Searching crystals of three elements for a target refractive index

We look for a refractive index of 3.079, within 0.030, among 10 crystals of three elements. One crystal is calculated at a time. The method is PBE, and the program is Quantum ESPRESSO. The input structures had been relaxed with LDA.

For reference, the table gives the minimum direct gap of all candidates. The numbers are from earlier calculations.

\begin{tabular}{lr}
\hline
candidate & minimum direct gap (eV) \\
\hline
CaTiO3 (P4mm) & 2.86 \\
CaZnO2 (P3m1) & 1.80 \\
BaTiO3 (P4mm) & 2.14 \\
PbTiO3 (P4mm) & 1.93 \\
KNbO3 (P4mm) & 2.48 \\
SrTiO3 (P4mm) & 2.28 \\
Zr2SN2 (P6\_3/mmc) & 1.64 \\
HfSiO4 (I-4m2) & 4.25 \\
ScInN2 (P3m1) & 1.58 \\
Na3ClO (Pm-3m) & 2.34 \\
\hline
\end{tabular}

For crystals of three elements, earlier data link minimum direct gap and refractive index in opposite directions. A larger minimum direct gap mostly comes with a lower refractive index. The search follows this link. The search starts with Na3ClO. The result is 1.697. The last result is too low. A smaller minimum direct gap should help, so Zr2SN2 (1.64 eV) is calculated. It gives 3.092. The search is complete after two runs. This crystal meets the target.